# Finding the pressure that gives SiGeO4 (Ima2) a chosen band gap

The question is: what pressure brings the band gap of SiGeO4 (Ima2) to 3.998 eV, to within 0.010 eV? The calculations use PBE+D3(BJ) in VASP 6.6.1. The structures used here are not relaxed with the same method. They were relaxed earlier with PBE. Runs can be done at 0, 1.5, 3 and 6 GPa, and at no other setting.

The first setting tried is 0 GPa, which gives 3.886 eV.

The result of the first run, made at the edge of the range of settings, was below the target. This leaves settings on one side only. Of these, 3 GPa is run next, with the result 4.000 eV.

The result meets the target of 3.998 eV within the tolerance. The search stops here.